**MgZnAl3GaO8 (R3m) and biaxial strain in the (0001) plane: a step-by-step search for a wanted volume per atom**

This search asks which biaxial strain in the (0001) plane gives MgZnAl3GaO8 (R3m) a volume per atom of 10.27 Å³, with a tolerance of 0.02 Å³. The answer comes from a series of calculations with PET-OMat-S in UPET 0.3.1. Only -1.6, -0.8, 0, +0.8 and +1.6 % are available as settings for the runs, and any answer must be chosen from among them.

A first run at -1.6 % gives us 9.78 Å³. Since the result so far is too low and since stretching a crystal usually gives it more volume, the sensible next step is -0.8 %. Running it gives 9.90 Å³. From a linear estimate based on the latest two runs, the target should be reached at about +1.67 %. We choose +1.6 % as the nearest setting and obtain 10.26 Å³. The result lies within the tolerance, which means the search is finished. Reaching 10.27 Å³ took three runs.